Using PBE in Quantum ESPRESSO, we calculate the minimum optical phonon frequency of 10 crystals with the half-Heusler structure one by one until we find a minimum optical phonon frequency of 291 cm⁻¹ within 4 cm⁻¹. The table below lists the mean nearest-neighbour distance for each candidate, taken from earlier calculations.

| candidate | mean nearest-neighbour distance (Å) |
|---|---|
| CuPtSb | 2.6633 |
| ScPtSb | 2.7656 |
| YNiBi | 2.8104 |
| NbFeSb | 2.5813 |
| NiMoSi | 2.4251 |
| TiNiSi | 2.4146 |
| VFeSb | 2.5093 |
| AlCuRu | 2.4577 |
| ZrPtGe | 2.6840 |
| TiCoAs | 2.4295 |

Earlier results for crystals with the half-Heusler structure show that those with a larger mean nearest-neighbour distance mostly have a lower minimum optical phonon frequency. We use this to decide which candidate to try next.

The first calculation, for YNiBi, gives 144 cm⁻¹. As the value falls short of the target, the next candidate is chosen with a smaller mean nearest-neighbour distance. This is TiNiSi (2.4146 Å), which yields 293 cm⁻¹. That makes it the crystal we set out to find.